## Which thickness of a film with (100) faces yields the wanted ionisation energy in SiO2 (rutile)

At what thickness of a film with (100) faces does the ionisation energy of SiO2 (rutile) reach 8.36 eV, within 0.01 eV? Calculations with PBEsol in GPAW answer this. All crystal structures had been relaxed with r2SCAN before these calculations. Calculations can be done for 6.3, 8.4, 10.5 and 12.6 Å and for no other setting.

Start at 6.3 Å. This gives 8.56 eV. The value from the first run is too high. That run used an extreme setting, so every remaining setting lies on one side. We try 8.4 Å next and get 8.46 eV. The value is still short of the target, though moving the right way. The next run, at 10.5 Å, gives 8.40 eV. The step helped but fell short. Continuing to 12.6 Å gives 8.36 eV. That is within the tolerance, so no further run is needed. Total: four runs.